Locating a target longitudinal speed of sound among crystals of space group P-43m

The question is which of 9 crystals of space group P-43m has a longitudinal speed of sound of 4.63 km/s, within 0.20 km/s. The longitudinal speed of sound is calculated with GFN1-xTB in tblite 0.8.0, one candidate at a time.

Earlier calculations give the mean nearest-neighbour distance of each candidate, as listed in the table below.

\begin{tabular}{lr}
\hline
candidate & mean nearest-neighbour distance (Å) \\
\hline
Ga4AsP3 & 2.451 \\
GaAl3As4 & 2.427 \\
LiAg3Cl4 & 2.405 \\
In4AsP3 & 2.590 \\
GaB3P4 & 2.097 \\
Cu3AgCl4 & 2.413 \\
B4AsP3 & 1.992 \\
Al4AsP3 & 2.398 \\
B4As3N & 1.844 \\
\hline
\end{tabular}

The choice is guided by earlier results for crystals of space group P-43m, in which the longitudinal speed of sound is mostly lower where the mean nearest-neighbour distance is larger.

First, LiAg3Cl4 is calculated, giving 3.34 km/s.

The result is too low, which points to a smaller mean nearest-neighbour distance. The next candidate is therefore GaB3P4, with a mean nearest-neighbour distance of 2.097 Å, and it gives 8.44 km/s.

The last two results, joined by a straight line, point to a mean nearest-neighbour distance of about 2.327 Å. Of the remaining crystals, Al4AsP3, with 2.398 Å, is closest and gives 6.63 km/s.

The results so far, together with the rule that guided the search, place the mean nearest-neighbour distance of the wanted crystal between 2.398 Å and 2.405 Å, yet no untried candidate falls in that interval. The closest result, 3.34 km/s, belongs to LiAg3Cl4, and the search ends here after three runs.